### Finding the biaxial strain in the (100) plane at which ZnAgPt2 (Pmmm) reaches a target mean nearest-neighbour distance

The goal is a mean nearest-neighbour distance of 2.7471 Å for ZnAgPt2 (Pmmm), within 0.0020 Å, by adjusting the biaxial strain in the (100) plane. The runs below were done with optB88-vdW in SIESTA. Of all the settings one might want, only -2, -1, 0, +1 and +2 % can actually be computed.

Starting at 0 %, the calculation gives 2.7363 Å.

Here it helps to recall that stretching a crystal usually moves its atoms apart. The value is currently too low, so the next run uses +1 % and gives 2.7468 Å.

That falls within the tolerance around the target, which ends the search.